The question is which of 11 crystals of space group R3 has a formation energy of -1.84 eV/atom within 0.10 eV/atom. To answer it, we calculate the formation energy with r2SCAN in the unnamed code, taking the candidates one by one. The table below gives the volume per atom of every candidate, taken from earlier calculations.

| candidate | volume per atom (Å³) |
|---|---|
| Pt3TeO6 | 13.318 |
| MgZnW2O6 | 10.579 |
| HfTiAlCuO6 | 10.265 |
| MgGeSn2O6 | 12.279 |
| LaScAlGaO6 | 10.852 |
| LiTi2BiO6 | 11.446 |
| AlGa3O6 | 9.344 |
| LiTiSnBiO6 | 11.950 |
| Al4NiPt3 | 13.969 |
| Sc2AlN3 | 12.400 |
| Pd4TeSe7 | 20.844 |

Our choice is guided by earlier results for crystals of space group R3, in which a larger volume per atom mostly went along with a higher formation energy.

For the first candidate, LaScAlGaO6, the formation energy comes to -3.20 eV/atom.

Since the value is too low, the search turns to a larger volume per atom, choosing Al4NiPt3 (13.969 Å³). It gives -0.99 eV/atom.

A linear estimate from the last two results places the target near a volume per atom of 12.770 Å³. Among those left, Sc2AlN3 comes closest with 12.400 Å³, and the calculation gives -1.79 eV/atom.

This crystal thus meets the target of -1.84 eV/atom within the tolerance, and the search is complete after three runs.